Which of 15 crystals of space group C2 has a volume per atom of 11.695 Å³, within 0.700 Å³? To find out, we run PBE calculations in VASP, one candidate per run.

Each candidate comes with a known mean atomic mass:

| candidate | mean atomic mass (u) |
|---|---|
| CdSnTeSe | 109.4 |
| Zn2GeP2I2 | 74.2 |
| SiGe2PbO8 | 42.4 |
| Ga5Sb2As3 | 81.7 |
| ScInSiGeO7 | 33.9 |
| TiMoBi2O8 | 57.5 |
| In4SeS5 | 69.9 |
| Cu6TeSCl2 | 61.2 |
| Zr6SiGeO16 | 37.7 |
| TiCdSi2O7 | 29.9 |
| AuB3O6 | 32.5 |
| In5Sb2As3 | 104.2 |
| TiTaSi3Ge | 64.3 |
| Al8Cu2PtRu | 53.3 |
| Al5Sb2As3 | 60.3 |

Here is what guides the choice: among crystals of space group C2, a higher mean atomic mass mostly goes with a larger volume per atom, going by earlier results. The search opens with AuB3O6, with a volume per atom of 12.442 Å³. The result exceeds the target, and the search turns to a lower mean atomic mass. The choice is TiCdSi2O7, at 29.9 u, which yields 11.783 Å³. Here we have it: this crystal is the one we wanted.